**Finding the biaxial strain in the (001) plane that gives ZrCuSi2 (P4/nmm) a target density**

For ZrCuSi2 (P4/nmm), the biaxial strain in the (001) plane is varied until the density reaches 5.906 g/cm³ within 0.009 g/cm³. Each run is an LDA calculation in CP2K 2026.2. At present, the runs are limited to -3, -2, -1 and 0 %.

Starting at -2 % gives a value of 6.029 g/cm³. So far the result is too high, and stretching a crystal usually lowers its density. This points to -1 % as the next setting. It gives 5.966 g/cm³. By a linear estimate from the last two runs, the target lies at about 0.0 %. Running at 0 %, the nearest available setting, gives 5.905 g/cm³. With the target of 5.906 g/cm³ met within the tolerance, the search ends.